# Volume per atom of AlGaB2N4 (P3m1) as a function of pressure

The task is to locate the pressure for which the volume per atom of AlGaB2N4 (P3m1) equals 10.583 Å³, with a tolerance of 0.100 Å³. All runs use rev-vdW-DF2 in VASP. Because the runs were restricted to 0, 2, 4 and 8 GPa, intermediate settings are not considered here.

The search begins at 4 GPa, where the result is 7.955 Å³.
As the result is too low and pressure lowers the volume per atom, the search moves to 0 GPa. That run gives 10.550 Å³.
The result is close enough to the target value of 10.583 Å³, so the search ends after two runs.